Search for the biaxial strain in the (010) plane that brings the volume per atom of PtMo (Pmma) to 14.79 Å³, within 0.02 Å³. The values are calculated with r2SCAN+SOC in the unnamed code. Runs can be made only at -2.4, -1.6, -0.8 and 0 %. Settings in between cannot be run.

The first run is at 0 %. It gives 15.10 Å³. Because stretching a crystal usually gives it more volume and the current value is too high, the next setting to try is −0.8 %. This yields 14.94 Å³. From the last two runs, a straight line puts the target at about −1.55 %. At −1.6 % the value is 14.80 Å³. That meets the tolerance, and the search stops after three runs.